Among 11 crystals of space group P2/m that contain platinum, the question is which has a Young's modulus of 113 GPa, within 4 GPa. To answer it, candidates are calculated in turn with SevenNet-l3i5 in SevenNet.

The following table collects the mean nearest-neighbour distance of the candidates from earlier calculations.

```
candidate     mean nearest-neighbour distance (Å)
FeCo2Pt                                    2.5887
CoNi2Pt                                    2.5544
Al7Ni5Pt2                                  2.5036
CoNiPt2                                    2.6297
Al7Co5Pt2                                  2.4633
Al7Co3Ni2Pt2                               2.4805
Co4NiCu2Pt                                 2.5057
FeNiPt2                                    2.6564
Ni2PtSi4Ge                                 2.3455
Co2CuPt                                    2.5626
Mn3Co2Pt5                                  2.6322
```

For crystals of space group P2/m that contain platinum, previous results suggest a simple guide: where the mean nearest-neighbour distance is larger, the Young's modulus is mostly higher as well. The candidates are picked with this in mind.

The search starts with Mn3Co2Pt5, which gives 192 GPa. The value is too high. A smaller mean nearest-neighbour distance should help, so Al7Co3Ni2Pt2 (2.4805 Å) is next. Its result is 111 GPa. This crystal is the one that was looked for, so the search ends here.